## Finding the biaxial strain in the (0001) plane that gives Al2Ga3InN6 (P3m1) the strain normal to the plane we want

At which biaxial strain in the (0001) plane does Al2Ga3InN6 (P3m1) reach a strain normal to the plane of −0.590 %, within 0.100 %? We answer that by running PBE calculations in VASP. Keep in mind that the choices are -2.4, -1.2, +1.2 and +2.4 %. We can't do a run at any other setting.

At −1.2 %, the result is 0.605 %.
The value so far is too high, and we know that a crystal that is stretched in a plane usually gets thinner across it. That points us to +2.4 %, which gives −1.239 %.
A straight line through the last two runs hits the target at about +1.1 %. The nearest setting we can use is +1.2 %, which gives −0.613 %.
So we're within the tolerance, and that ends the search.